The target is a volume per atom of 17.2 Å³ ± 0.1 Å³ for Ni5AuSn6 (R-3). The required pressure is found from PET-OMat-S runs in UPET. Calculations are available only at 0, 4, 8 and 12 GPa.

A first calculation at 0 GPa yields 18.4 Å³. With the value too high, the next step follows from physics: pressure lowers the volume per atom. Hence 4 GPa, giving 17.8 Å³. Linear estimation puts the target at about 8.0 GPa. The nearest setting available is 8 GPa, giving 17.3 Å³. The result lies within tolerance, so the search stops after three runs.